Calculations with PET-OMAD-S in UPET 0.3.1 were used to establish the share of Pt replaced by Pd at which PtSi (Pnma) attained a lattice parameter c of 5.9199 Å, with a tolerance of 0.0020 Å. The grid of settings comprised 0, 6.25, 12.5 and 25 % only.

A first calculation was made at 25 % and gave 5.9426 Å. The starting run was made at the end of the available range, and its value was too high. Only settings on one side were left, and 12.5 % was tried next. It gave 5.9278 Å. A straight line through the last two runs reached the target at about 5.8 %. The nearest available setting was 6.25 %, which gave 5.9203 Å. The result met the target of 5.9199 Å within the tolerance, so no further runs were made.